### Selection of crystals that contain zirconium by elastic constant C44

To find which of 11 crystals that contain zirconium came to an elastic constant C44 of 57.41 GPa, within 5.00 GPa, candidates were calculated singly in UPET 0.3.1 with PET-OMat-S.

Values of formation energy from earlier calculations were available for all candidates and are given below.

<table>
<tr><th>candidate</th><th>formation energy (eV/atom)</th></tr>
<tr><td>Zr10Ge7 (P-31m)</td><td>-0.8228</td></tr>
<tr><td>ZrAl3 (I4/mmm)</td><td>-0.4748</td></tr>
<tr><td>Zr6SiSnB (P-6)</td><td>-0.5383</td></tr>
<tr><td>Zr2FeCu3 (R-3m)</td><td>-0.0912</td></tr>
<tr><td>ZrHfAl3C4 (P-6m2)</td><td>-0.5341</td></tr>
<tr><td>Zr3CrMo4N8 (P3m1)</td><td>-0.7631</td></tr>
<tr><td>Zr3HfNb2N6 (P3m1)</td><td>-1.5227</td></tr>
<tr><td>ZrCrN2 (P-6)</td><td>-0.8941</td></tr>
<tr><td>Sc2ZrN3 (P-3m1)</td><td>-1.9559</td></tr>
<tr><td>MgZrHg6 (P-6m2)</td><td>-0.0421</td></tr>
<tr><td>ZrTaNbVC4 (R3m)</td><td>-0.6124</td></tr>
</table>

For crystals that contain zirconium, earlier results indicated that the elastic constant C44 was mostly lower where the formation energy was higher. This rule guided the search. The first candidate was Zr3HfNb2N6, whose elastic constant C44 came out as 167.91 GPa. The result was too high, so a crystal with a higher formation energy was taken next: ZrHfAl3C4, whose formation energy is -0.5341 eV/atom. It gave 158.56 GPa. Since the value exceeded the target, the next candidate was MgZrHg6, with a higher formation energy of -0.0421 eV/atom. Its result was 14.93 GPa. From the last two results, a straight line gave a formation energy of about -0.1876 eV/atom for the target. Zr2FeCu3, at -0.0912 eV/atom, was the nearest remaining crystal and gave 56.08 GPa. As this crystal met the target of 57.41 GPa, it was taken as the result of the search.